Setting the biaxial strain in the (001) plane for a target minimum direct gap in TaNbO5 (Pmn2_1)

Which biaxial strain in the (001) plane brings the minimum direct gap of TaNbO5 (Pmn2_1) to 2.902 eV, give or take 0.010 eV? Runs with PBEsol in VASP 6.6.1 settle it. The available runs cover -3, -1.5, 0, +1.5 and +3 % and nothing in between.

The search opens at −1.5 %, where the result is 2.594 eV. This falls short of the target, but with only one result the direction is unclear. A second run at 0 % gives 2.717 eV. The result is closer, but not yet at the target, so we continue to +3 % and get 2.901 eV. This result falls inside the tolerance, and the search stops here.